In this part I wanted to find out at which biaxial strain in the (001) plane the band gap of NiF2 (rutile) reaches 1.075 eV, within 0.007 eV. To answer this I ran calculations with PBEsol in GPAW 26.7.0. The settings available to me were -2.4, -1.2, 0, +1.2 and +2.4 %, and no others.

I began with a run at -1.2 %, which gave 1.122 eV. Since the result was too high and a single run did not show the direction, I ran a second calculation at -2.4 %, which gave 1.144 eV. The straight line through the two most recent points meets the target at about +1.4 %, so I chose +1.2 % as the nearest possible setting. This gave 1.054 eV. Using the last two runs for a linear estimate, I expected the target at roughly +0.4 %. At 0 %, the closest setting I had, the result was 1.089 eV. My search ended without a suitable setting. The target of 1.075 eV falls between the results of 0 % and +1.2 %, and since these are neighbours, there is nothing in between to try. The closest result is 1.089 eV, for 0 %. Interpolating linearly, I would expect the target at about +0.5 %.